**Ga3InO6 (Cm): the biaxial strain in the (010) plane required for a prescribed minimum direct gap**

The aim was to find the biaxial strain in the (010) plane that brings the minimum direct gap of Ga3InO6 (Cm) to 2.45 eV, within a tolerance of 0.01 eV, on the basis of r2SCAN calculations carried out in the unnamed plane-wave code. Structural relaxation preceded these calculations and was done with PBE. Runs can be carried out only at -3, -2, -1 and 0 %, with no intermediate settings.

We began at 0 %, which yields 2.32 eV.

With the first run placed at one end of the range of settings and its result too low, all remaining candidates lie on a single side. Among them, -2 % comes next, and it gives 2.42 eV.

According to a linear estimate from the last two runs, the target is reached at about -2.6 %. At -3 %, the closest available setting, we find 2.45 eV.

This value is within the tolerance, so the search ends after three runs.

All runs described above are summarised below, listed in the sequence in which they were performed.

| strain (%) | minimum direct gap (eV) |
|---|---|
| 0 | 2.32 |
| -2 | 2.42 |
| -3 | 2.45 |